**Locating a target density for InCo2CuO4 (C2/m) by scanning the biaxial strain in the (001) plane**

We determine the biaxial strain in the (001) plane at which the density of InCo2CuO4 (C2/m) reaches 6.73 g/cm³ within 0.01 g/cm³, using PBE calculations in CP2K. We considered exclusively the values -1, 0, +1 and +2 %.

Starting from 0 %, the result is 6.66 g/cm³.

Because stretching a crystal usually lowers its density, a result that is too low points to −1 % as the next setting. This run gives 6.73 g/cm³.

The result agrees with the target of 6.73 g/cm³ within the tolerance, and the search is complete.